What pressure gives ScNbFe4 (P-6m2) the maximum atomic spin moment we want?

The question here is which pressure brings the maximum atomic spin moment of ScNbFe4 (P-6m2) to 1.61 μB, within 0.01 μB. We answer it with PBE calculations in VASP 6.6.1. Only 0, 2.5, 5 and 7.5 GPa are available as settings for the runs.

A first calculation at 0 GPa yields 1.78 μB. The opening run sat at one end of the range of settings, and its value was too high. With only one direction left to explore, we move to 5 GPa, which produces 1.67 μB.

Drawing a straight line through the last two results puts the target near 7.7 GPa. We take 7.5 GPa, the closest setting on offer, and get 1.61 μB. With this result inside the tolerance, the search is complete after three runs.